Dependence of the effective hole mass of ZrHfO4 (Pc) on the biaxial strain in the (010) plane

This section determines the biaxial strain in the (010) plane that brings the effective hole mass of ZrHfO4 (Pc) to 1.831 mₑ, to within 0.004 mₑ, using PBE as implemented in GPAW. Calculations are available only at the settings 0, +0.75, +1.5 and +2.25 %.

The first run, at +0.75 %, gives 1.884 mₑ.

This is too high. A single run does not show which way the setting should move, so a second run is made at 0 %. It gives 1.921 mₑ.

A straight line fitted to the previous two runs crosses the target at about +1.82 %. The next calculation uses the closest available setting, +1.5 %, and yields 1.851 mₑ.

A straight line through the last two runs reaches the target at about +1.93 %. The nearest available setting is +2.25 %, which gives 1.832 mₑ.

This meets the target of 1.831 mₑ within the tolerance, and the search concludes after four runs.